Finding the pressure that gives Ge7Pb (P3m1) a set change in volume per atom

The pressure is sought at which the change in volume per atom of Ge7Pb (P3m1) comes to -1.65 % (tolerance 0.20 %). Method: GFN1-xTB in tblite. Runs are possible only at 1, 2, 3 and 4 GPa.

A first run at 3 GPa yields -4.26 %.

This is too low. To find the direction, a second run at 1 GPa gives -1.55 %. The result is close enough to -1.65 %, so the search is complete after two runs.